Calculations with PBE, carried out in GPAW, are used to find the biaxial strain in the (10-10) plane at which SiC (P6_3mc) has an in-plane stress of 4.170 GPa, to within 0.500 GPa. At settings other than -1, -0.5, +0.5 and +1 %, no runs could be done.

The first run, at -0.5 %, gives -2.714 GPa. It is known that more stretching needs more tensile stress. With the current value too low, the search therefore moves to +1 %, where the result is 5.161 GPa. Since the results at -0.5 % and +1 % bracket the target, a run is made at +0.5 %, which lies between them. It yields 2.625 GPa. The settings +0.5 % and +1 % are adjacent, and the target of 4.170 GPa lies between their results, but neither result falls within the tolerance. The closer of the two is +1 %, with 5.161 GPa. Linear interpolation between them reaches the target at about +0.80 %.

The runs are summarized below in the order in which they were performed.

```json
[
  {"strain (%)": -0.5, "in-plane stress (GPa)": -2.714},
  {"strain (%)": 1, "in-plane stress (GPa)": 5.161},
  {"strain (%)": 0.5, "in-plane stress (GPa)": 2.625}
]
```